# Looking for the share of S replaced by Se that gives PtSn3S8 (R-3m) the wanted Young's modulus

We want the Young's modulus of PtSn3S8 (R-3m) at 46.19 GPa, within 0.70 GPa, and need the share of S replaced by Se that gets us there. Method: PET-OMat-S, program: UPET. The available settings are limited to 25, 50, 87.5 and 100 %, and the answer must be sought among these.

We started at 87.5 % and got 48.99 GPa. Too high so far. To see which direction helps, a second run at 25 %: 60.12 GPa.

The last step went the wrong way, so next is 100 %, on the other side. It gives 46.53 GPa. This falls within the tolerance of the target, and the search ends after three runs.